### A screen of crystals of four elements for a chosen maximum zone-centre phonon frequency without LO shift

We search 10 crystals of four elements for one with a maximum zone-centre phonon frequency without LO shift of 635.49 cm⁻¹ to within 20.00 cm⁻¹, running SevenNet-l3i5+D3(BJ) calculations in SevenNet 0.13.0 one candidate at a time. Earlier work has given us the mean nearest-neighbour distance for all candidates, shown in the following table.

```
candidate     structure  mean nearest-neighbour distance (Å)
Cs2SnI3Cl3          R3m                               2.9166
BaCaSO              R3m                               2.6957
In4SbAs2P          Amm2                               2.6240
HfZn2SnO6            R3                               2.0137
SrCaPb2O6        P4/mmm                               2.2961
LiBiSCl2           Cmcm                               2.5339
Cd3Hg4Se3S4         R3m                               2.5816
In8Te3Se3S2          Pm                               2.6771
Na2La2Zr3O10     I4/mmm                               2.1215
Li2CdGeSe4        I-42m                               2.4404
```

In earlier results for crystals of four elements, mean nearest-neighbour distance and maximum zone-centre phonon frequency without LO shift mostly move in opposite directions: a larger mean nearest-neighbour distance tends to mean a lower maximum zone-centre phonon frequency without LO shift.

First up is Cd3Hg4Se3S4. Its maximum zone-centre phonon frequency without LO shift is 270.02 cm⁻¹. That is too low, so the next candidate should have a smaller mean nearest-neighbour distance: Na2La2Zr3O10, with 2.1215 Å. It gives 796.55 cm⁻¹. Linear estimate from the last two results: a mean nearest-neighbour distance of about 2.2622 Å. The nearest remaining candidate is SrCaPb2O6, with 2.2961 Å, and it gives 642.99 cm⁻¹. That matches the target of 635.49 cm⁻¹, so this is the crystal we were looking for, found after three runs.